### Biaxial strain in its plane as a route to a target ionisation energy in MoTe2 (single layer)

For MoTe2 (single layer), the aim is an ionisation energy of 5.42 eV, within 0.01 eV, and the biaxial strain in its plane needed for it is sought through calculations with HSE06 in VASP. Prior to the calculations, LDA was used to relax the crystal structures. Runs could be performed at 0, +1, +2 and +4 % and at no other settings.

A first calculation at 0 % gives 5.23 eV. With the first run placed at the extreme end of the range and its result too low, the search could only move in one direction. +1 % was therefore tried next, giving 5.28 eV. On a straight line through the two latest results, the target falls at about +3.8 %, and the run at +4 %, the nearest available setting, gives 5.42 eV. That result is within the tolerance, and no further runs were needed.